At which strain along [010] under uniaxial stress does ZrHfO4 (Pc) have a density of 7.885 g/cm³, to within 0.006 g/cm³? We address this with MACE-MPA-0 calculations in MACE 0.3.16. Only the settings 0, +0.8, +1.6 and +2.4 % were available for the runs.

The starting point is +1.6 %. It gives 7.929 g/cm³.
The result so far is too high. It is known that stretching a crystal usually lowers its density. The next run therefore uses +2.4 %. It gives 7.887 g/cm³.
This is close enough to the target value of 7.885 g/cm³. The search therefore ends.